Sequential LDA calculations in CP2K 2026.2 are used to identify, among 13 crystals of three elements, a crystal with a longitudinal speed of sound of 5.11 km/s within 0.20 km/s.

From earlier calculations, the candidates have the following mean nearest-neighbour distances:

| candidate | structure | mean nearest-neighbour distance (Å) |
|---|---|---|
| Zn4TeSe3 | Pmm2 | 2.444 |
| Na3SbS4 | I-43m | 2.546 |
| Al2GeSe | I-42d | 2.435 |
| Al4Sb3As | P-43m | 2.544 |
| Cd3HgTe4 | P-43m | 2.795 |
| GaAgTe2 | I-42d | 2.649 |
| SnPb3S4 | Cmmm | 2.874 |
| B4Sb3As | P-43m | 2.154 |
| GaInP2 | P-4m2 | 2.401 |
| ScInN2 | P4/mmm | 2.262 |
| Ge2SnSe3 | P3m1 | 2.710 |
| ScAl3N4 | Pm-3m | 2.075 |
| PNO | I2_12_12_1 | 1.573 |

Among crystals of three elements, previous calculations indicate that those with a larger mean nearest-neighbour distance mostly have a lower longitudinal speed of sound, which is used to select the next candidate. The search starts with PNO: 6.68 km/s. Since the result is too high, the next candidate has a larger mean nearest-neighbour distance. ScAl3N4, with 2.075 Å, gives 11.14 km/s. The value for ScAl3N4 does not follow the expected dependence on mean nearest-neighbour distance. The search proceeds with the remaining candidates. Since the result is too high, the next candidate has a larger mean nearest-neighbour distance. SnPb3S4, with 2.874 Å, gives 3.90 km/s. A linear estimate in mean nearest-neighbour distance gives about 2.740 Å. The best match left is Ge2SnSe3 (2.710 Å), with 3.95 km/s. The result is too low. Next is a crystal with a smaller mean nearest-neighbour distance: Al4Sb3As, with 2.544 Å. It gives 4.99 km/s. Al4Sb3As meets the target with 4.99 km/s (target 5.11 km/s), after five runs.